**A search by minimum direct gap among crystals that contain sulfur**

This search goes through 11 crystals that contain sulfur to find a minimum direct gap of 4.12 eV, within 0.02 eV. We calculate the minimum direct gap with HSE06@PBE in GPAW for one crystal at a time. Before these calculations, the crystal structures were relaxed with PBE+D3(BJ). Each candidate comes with a known mean atomic mass, as listed below:

\begin{tabular}{lrr}
\hline
candidate & structure & mean atomic mass (u) \\
\hline
Mo4TeSe4S3 & Pm & 76.96 \\
Mo3Se2S4 & P1 & 63.78 \\
Pt2Sn2SeS7 & P3m1 & 77.58 \\
Zr2HfSeS5 & P3m1 & 66.69 \\
Ga6In2Se5S3 & P3m1 & 71.19 \\
ZrSn3Se6S2 & P3m1 & 82.11 \\
AlGa2InS6 & Cm & 47.36 \\
BiSbS3 & R3m & 85.38 \\
Mo4SeS7 & Pm & 57.27 \\
WMo3Se3S5 & Cm & 72.41 \\
SiS2 & Ibam & 30.74 \\
\hline
\end{tabular}

The choice follows a trend from earlier results for crystals that contain sulfur: those with a higher mean atomic mass mostly have a smaller minimum direct gap.

A first calculation for Mo4TeSe4S3 yields 1.56 eV. This is too low, so the next candidate has a lower mean atomic mass: SiS2, with 30.74 u. It gives 4.13 eV. That matches the target of 4.12 eV, and the search stops after two runs.